### Crystals with the Heusler structure: locating a crystal with a chosen linear thermal expansion coefficient at 300 K

We search 11 crystals with the Heusler structure for a linear thermal expansion coefficient at 300 K of 11.8 ×10⁻⁶/K. The tolerance is 0.2 ×10⁻⁶/K. Candidates are calculated one after the other with PBEsol in Quantum ESPRESSO.

Known values of Debye temperature from earlier calculations:

```
candidate  elastic Debye temperature (K)
ScAlAu2                              200
LiAl2Rh                              497
LiAg2Si                              319
Al2CoCu                              493
ScAlCu2                              423
YAlAg2                               214
LiAl2Ru                              501
ScGaCu2                              349
LiAlAu2                              245
ScInCu2                              349
MgScAu2                              242
```

In earlier results for crystals with the Heusler structure, a smaller linear thermal expansion coefficient at 300 K mostly comes with a higher Debye temperature. Candidates are chosen with this in mind.

We start with YAlAg2. It gives 16.5 ×10⁻⁶/K. This is too high, so a crystal with a higher Debye temperature is next: ScAlCu2, with 423 K. It gives 13.7 ×10⁻⁶/K. Since the value is too high, we try LiAl2Ru. Its Debye temperature of 501 K is higher. The result is 10.5 ×10⁻⁶/K. By a straight line through the last two points, the target lies near a Debye temperature of 469 K. We take Al2CoCu, with 493 K, and obtain 12.7 ×10⁻⁶/K. Too high, so a crystal with a higher Debye temperature is tried: LiAl2Rh, at 497 K, which gives 11.5 ×10⁻⁶/K. The search ended without a match. The results so far and the search rule place the wanted Debye temperature between 493 K and 497 K. No untried candidate falls in that range. The closest result was that of LiAl2Rh, at 11.5 ×10⁻⁶/K.